The aim here is to find the pressure at which Mg3Sb2 (P-3m1) has a Young's modulus of 58.30 GPa, give or take 0.50 GPa. Each run uses PBEsol in VASP 6.6.1. Runs can be done only at 0, 1, 2 and 3 GPa, and at no other settings.

Run one is at 0 GPa and comes out at 48.49 GPa.

Run one used an extreme setting, and its value was too low. That leaves settings on one side only, and 2 GPa comes next, giving 58.19 GPa. That is within tolerance of the target, so the search stops here after two runs.